At which thickness of a hydrogen-capped film with (001) faces does the surface energy relative to the bulk and H2 of Ge (P4_32_12) come to 0.308 J/m², within 0.002 J/m²? This is answered with calculations in SIESTA, using PBE. We can run calculations at the following settings only: 3.6, 5.3, 7.1 and 8.9 Å.

The first setting tried is 8.9 Å. The calculation gives 0.313 J/m². With the starting setting at the edge of what is available and its result above the target, the search can only proceed in one direction. It moves to 5.3 Å, where the calculation returns 0.285 J/m². The target lies between the results at 5.3 Å and 8.9 Å. The next run is therefore at 7.1 Å, which lies between them. It gives 0.307 J/m². The result lies within the tolerance. The search took three runs in total.